The density of Ge (Ia-3) is to reach 5.82 g/cm³ within 0.01 g/cm³. The biaxial strain in the (111) plane needed is found by calculations with Tersoff in LAMMPS. The available settings are limited to -3, -2, -1 and 0 %.

Run 1 at 0 %: 5.75 g/cm³. The value so far is too low. Since stretching a crystal usually lowers its density, the next setting is -1 %, which gives 5.82 g/cm³. With 5.82 g/cm³ at -1 %, the target of 5.82 g/cm³ is met after two runs.